# Biaxial strain in the (001) plane required for a target in-plane stress of BeNi (CsCl type)

The biaxial strain in the (001) plane is sought at which BeNi (CsCl type) has an in-plane stress of 3.59 GPa within 0.30 GPa. Each run is a PBEsol calculation in GPAW 26.7.0. The choice of setting is restricted to -1.6, -0.8, +0.8 and +1.6 %.

A first run at -0.8 % yields -0.92 GPa. The current value is too low. It is known that more stretching needs more tensile stress, so the search moves to +1.6 % and obtains 3.72 GPa. This meets the target within the tolerance, and no further runs are needed. Between the runs, interpolation gives 3.59 GPa at about +1.533 %.